The question was at which biaxial strain in the (0001) plane the density of LaAlO3 (R-3c) reaches 6.818 g/cm³, to within 0.020 g/cm³. I've tried to answer it with vdW-DF-cx calculations in Quantum ESPRESSO 7.5. We can run at -4.5, -3, -1.5 and 0 %, but not at anything in between or beyond those.

To begin with I did a run at 0 % and got 6.522 g/cm³.
So far the value had come out too low. As stretching a crystal usually lowers its density, the sensible next step was -1.5 %, and that run gave 6.675 g/cm³.
A linear estimate from the last two points puts the target at roughly -2.9 %, so the next run was at -3 %, the closest available setting, giving 6.826 g/cm³.
That falls within the tolerance, so no further runs were needed.

In case it's useful, here is the full set of runs, in the order they were done.

\begin{tabular}{lr}
\hline
strain (\%) & density (g/cm³) \\
\hline
0 & 6.522 \\
-1.5 & 6.675 \\
-3 & 6.826 \\
\hline
\end{tabular}